Here the search is over 12 crystals of two elements for a density of states at the Fermi level of 1.50 states/eV per atom, allowing 0.06 states/eV per atom. The calculations are done one at a time with revPBE in FLEUR. The atomic positions and cell shapes were taken from a prior PBEsol relaxation. As a guide, the mean atomic mass of all candidates is listed here.

```
candidate   structure  mean atomic mass (u)
TiTa             P3m1                   114
InPt3      Cu3Au type                   175
HfC         rock salt                    95
TiC         rock salt                    30
MnNi        CsCl type                    57
PdSi             Pnma                    67
NbC         rock salt                    52
TiTa             R-3m                   114
Bi7Br3           C2/m                   170
TiTa        CsCl type                   114
TiTa             Cmmm                   114
ZrC         rock salt                    52
```

In crystals of two elements, the mean atomic mass and density of states at the Fermi level have tended to move together in earlier results: a higher mean atomic mass mostly means a higher density of states at the Fermi level. That guides the search.

Starting with ZrC, the calculated density of states at the Fermi level is 0.15 states/eV per atom.

Since the result is too low, I moved to a crystal with a higher mean atomic mass, namely TiTa (P3m1) (114 u), which gives 1.47 states/eV per atom.

So this is the one, and the search ends after two runs.